## Search among crystals that contain selenium for a target effective electron mass

Target: an effective electron mass of 0.11 mₑ, within 0.02 mₑ. Candidates: 11 crystals that contain selenium. Each is calculated in turn with PBE+D3(BJ) in CP2K. The geometries come from a prior relaxation with PBEsol. Known values of the band gap from earlier calculations are listed for all candidates.

```
candidate            band gap (eV)
Zn6Te2Se3S (P1)               0.49
Zn6TeSe3S2 (P2)               0.55
CsSeCN (Pnma)                 3.78
NaLiSe2 (P6_3/mmc)            0.33
Al2Ga2Bi2Se9 (Pbam)           0.49
Zn2HgSe3 (Imm2)               0.38
Mg2Cd2HgSe5 (R3m)             0.48
Mg3Se2S (Cmc2_1)              2.69
GaBSeO2 (Ima2)                0.88
RbLiSe2 (P6_3/mmc)            0.91
Zn3TeSeS (P3m1)               0.48
```

For crystals that contain selenium, earlier results link the band gap to the effective electron mass. A larger band gap mostly means a larger effective electron mass. Candidates are chosen accordingly.

The first calculation is for Zn2HgSe3. The result is 0.04 mₑ. The value lies below the target. So the next candidate should have a larger band gap. Zn6Te2Se3S is chosen, at 0.49 eV. Its result is 0.08 mₑ. Since the value is too low, Zn6TeSe3S2 follows. Its band gap of 0.55 eV is larger. The calculation gives 0.09 mₑ. The tolerance is met. This crystal is the result of the search.